Picking a crystal from crystals of four elements by its volume per atom

Which of 13 crystals of four elements had a volume per atom of 12.8 Å³, within 0.5 Å³? To find out, we calculated the volume per atom of one candidate at a time, using SevenNet-l3i5 in SevenNet 0.13.0.

The table below lists the mean atomic mass of each candidate, which was already known before the search.

<table>
<tr><th>candidate</th><th>structure</th><th>mean atomic mass (u)</th></tr>
<tr><td>HfTiV2N4</td><td>P2/m</td><td>48.0</td></tr>
<tr><td>TaGaSn2O6</td><td>P4/mmm</td><td>58.4</td></tr>
<tr><td>Ti2Ga2GeSn</td><td>P4mm</td><td>71.1</td></tr>
<tr><td>Zr3Ti3In2C2</td><td>Pmmm</td><td>67.1</td></tr>
<tr><td>Ba2SrTi3O9</td><td>P3m1</td><td>43.3</td></tr>
<tr><td>NbMnGaCo</td><td>F-43m</td><td>69.1</td></tr>
<tr><td>ZrHfSi2O8</td><td>P2</td><td>37.8</td></tr>
<tr><td>ScTiBi2O6</td><td>R3</td><td>60.7</td></tr>
<tr><td>GeSnPbC</td><td>P3m1</td><td>102.6</td></tr>
<tr><td>Li2TaSbO6</td><td>R-3</td><td>41.3</td></tr>
<tr><td>Au2AsPO8</td><td>C2</td><td>52.3</td></tr>
<tr><td>GaInAsN</td><td>P3m1</td><td>68.4</td></tr>
<tr><td>Ba3SrCl4F4</td><td>I4mm</td><td>59.8</td></tr>
</table>

We used a trend seen in earlier results for crystals of four elements: those with a higher mean atomic mass mostly had a larger volume per atom. This guided which candidate we picked.

1. We started with Ti2Ga2GeSn. Its volume per atom was 18.0 Å³.
2. The result was above the target. We therefore picked Au2AsPO8, with a lower mean atomic mass of 52.3 u, and got 15.9 Å³.
3. Too high. We moved to a crystal with a lower mean atomic mass and chose Li2TaSbO6, at 41.3 u. Its result was 10.9 Å³.
4. Using a linear estimate from the last two results, we expected the target at a mean atomic mass of about 45.5 u. Among the remaining candidates, Ba2SrTi3O9 was nearest, at 43.3 u. It gave 13.1 Å³.

Since this matched the target of 12.8 Å³ closely enough, we had found the crystal we wanted.